For Mg5PbSe3S3 (Cm), the lattice parameter a depends on the pressure. Runs with PBEsol in VASP are used to find where it equals 14.76 Å, within 0.08 Å. Calculations can be run only at the settings 0, 2, 4 and 8 GPa.

The search starts at 0 GPa, where the value is 14.99 Å. At this stage the value is too high. Because pressure usually shortens the lattice parameters, the search moves to 4 GPa. The result is 14.54 Å. The last two runs define a straight line. It meets the target at roughly 2.0 GPa, so the next run is at 2 GPa. The value is 14.76 Å. With this result the target is met within the tolerance. In total the search took three runs.